**The transverse strain of Sc4InN5 (R-3m) as a function of strain along [11-20] under uniaxial stress**

Calculations with LDA in VASP serve to establish the strain along [11-20] under uniaxial stress at which Sc4InN5 (R-3m) attains a transverse strain of −0.10 %, within 0.02 %. The available runs are restricted to the settings -1, -0.5, +0.5 and +1 %.

A first calculation at −1 % gives 0.22 %. As the current value is too high and a crystal that is stretched in one direction usually shrinks across it, the search moves to +0.5 %. The result there is −0.10 %. The value is within the tolerance of the target, so the search stops here, after two runs in total.